Which biaxial strain in its plane gives BiAsTeSe2 (single layer) a band gap of 0.745 eV, within 0.020 eV, is determined here by calculations with PBE in SIESTA. Runs could be performed at -2, -1, 0, +1 and +2 % and at no other settings.

A first calculation at 0 % gives 0.887 eV. Since the value is too high and a single run gives no direction, a second one follows at +2 %, yielding 0.733 eV. The result falls within the tolerance, which concluded the search. Interpolating between the runs places the exact value of 0.745 eV at about +1.84 %.